Which of 13 crystals of space group I-4m2 has a longitudinal speed of sound of 3.87 km/s, within 0.10 km/s? The longitudinal speed of sound is calculated with PET-OMAD-S in UPET for one candidate at a time. Each candidate's mean atomic mass is known in advance and appears in the following table.

```
candidate  mean atomic mass (u)
Si5Ge                     35.51
YGa2N3                    45.06
AlIn2Sb3                 103.65
AlSnBrN2                  50.72
TaMoN                     96.97
Al5AsP4                   33.37
GaIn4As5                  90.36
SrZnCuGe2                 72.36
Zn4BeS5                   43.08
CdHg2S3                  101.63
AlIn2Sb2N                 85.69
TiMoC                     51.94
AlGa2Sb3                  88.62
```

Within crystals of space group I-4m2, earlier results link a higher mean atomic mass to a smaller value of longitudinal speed of sound in most cases. The candidates are chosen accordingly.

1. For Zn4BeS5, the first candidate, the calculation gives 5.74 km/s.
2. To bring the value down, the next candidate is AlIn2Sb2N, with a higher mean atomic mass of 85.69 u. Its result is 4.10 km/s.
3. The last two results, joined by a straight line, point to a mean atomic mass of about 91.67 u. GaIn4As5, with 90.36 u, is the closest remaining candidate and gives 3.98 km/s.
4. From a linear estimate, the target corresponds to a mean atomic mass of about 94.64 u. The search continues with TaMoN, whose mean atomic mass of 96.97 u is nearest, and obtains 5.96 km/s.
5. The calculation for TaMoN did not bring the result closer to the target, which shows that factors other than the mean atomic mass play a part. The search goes on. Because the result is too high, AlIn2Sb3 is calculated next. Its mean atomic mass of 103.65 u is higher, and it yields 3.81 km/s.

The crystal therefore meets the requirement, and no further candidate is examined.